Calculations with PBEsol, performed in GPAW for one candidate at a time, are used to find which of 14 films that contain aluminium has an ionisation energy of 7.37 eV to within 0.08 eV.

The candidates and their band gap, as known from earlier calculations, are given in the table below.

| candidate | crystal structure | film | band gap (eV) |
|---|---|---|---|
| InAlN2(110) | I-42d | 6.6 Å | 0.998 |
| Al2O3(110) | C2/m | 5.7 Å | 3.929 |
| SrAlGaSe4(100) | P4/nbm | 7.7 Å | 2.359 |
| Al3AsP2(11-20) | P3m1 | 7.8 Å | 1.181 |
| AlIn2Sb2P(010) | Imm2 | 4.4 Å | 0.590 |
| AlP(11-20) | wurtzite | 7.7 Å | 1.797 |
| AlGa4Bi5(100) | Imm2 | 9.0 Å | 0.195 |
| ScAlN2(110) | P4/mmm | 4.3 Å | 1.085 |
| AlAuTe2(11-20) | R3m | 8.9 Å | 1.337 |
| AlIn2Sb3(11-20) | P3m1 | 4.5 Å | 1.175 |
| Al3AsPN(11-20) | P3m1 | 7.3 Å | 1.252 |
| Al2InSbAs2(100) | Imm2 | 10.5 Å | 0.498 |
| Al5As3P2(100) | Imm2 | 7.9 Å | 1.189 |
| Al2In3As5(100) | Imm2 | 4.2 Å | 1.600 |

Among films that contain aluminium, a larger band gap has in earlier results mostly gone with a higher ionisation energy, and the selection is guided accordingly.

1. The first calculation, for AlIn2Sb2P(010), gives 4.59 eV.
2. Since the result is too low, the search moves to a larger band gap. The candidate Al2O3(110), whose band gap is 3.929 eV, gives 7.32 eV.

Accordingly, this is the crystal sought, and the search is concluded.